For CdPbTeSe (R3m), the biaxial strain in the (0001) plane was sought at which the volume per atom equalled 28.45 Å³ to within 0.04 Å³. All runs used PBEsol in CP2K. Only the settings 0, +1, +2 and +3 % were available for runs.

The first run, at +3 %, gave 29.17 Å³. Because stretching a crystal usually gives it more volume, and because the value so far was too high, the search continued with +2 %. This run gave 28.94 Å³. A straight-line estimate through the last two results gave roughly -0.1 %. Rounded to the nearest available setting, 0 %, this yielded 28.46 Å³. This was within the tolerance, and the search ended after three runs.